Finding the strain along [001] under uniaxial stress that gives Ga2Te5 (I4/m) a chosen mean nearest-neighbour distance

Here the strain along [001] under uniaxial stress serves as the setting to be tuned. The goal is a mean nearest-neighbour distance of 2.6947 Å for Ga2Te5 (I4/m), within 0.0008 Å, as calculated with AM05 in VASP. Each calculation must use one of the settings -2.4, -1.2, 0, +1.2 and +2.4 %. Settings outside this list are not available.

The first run, at 0 %, gives 2.7018 Å. It is known that stretching a crystal usually moves its atoms apart. With the current value too high, this fixes the side on which the next setting lies. The run at -1.2 % gave 2.6981 Å.

A straight line through the last two runs reaches the target at about -2.3 %. The nearest available setting is -2.4 %, which gives 2.6947 Å. The result meets the target of 2.6947 Å within the tolerance. No further run is needed, and the search ends after three runs.